Which pressure gives SeS (P2) a minimum direct gap of 0.552 eV? We accept any result within 0.030 eV. To find out, we run PBE calculations in VASP. Before these calculations, the structures were relaxed. The method used for that step was PBE+D3(BJ). Only the following settings can be chosen for a run: 0, 1.5, 3 and 4.5 GPa.

First we try 4.5 GPa. We obtain 0.386 eV.

A result that is too low at the outermost setting leaves only one direction open. The subsequent run therefore used 1.5 GPa, for which the value was 0.769 eV.

From the last two runs, a linear estimate gives about 3.2 GPa. The nearest available setting is 3 GPa. It yields 0.549 eV.

This is within the tolerance. So the search stops here.